The goal here is to find the biaxial strain in the (001) plane at which TiO2 (rutile) has a volume per atom of 10.237 Å³, within 0.020 Å³. We answer this with Buckingham, using LAMMPS. The set of allowed settings is limited to 0, +0.75, +1.5 and +2.25 %.

As a starting point, we take 0 %. The result is 10.122 Å³. We know that stretching a crystal usually gives it more volume. With the current value too low, this points to +0.75 % as the next setting, which gives 10.225 Å³. That is close enough to 10.237 Å³, and no further runs are needed.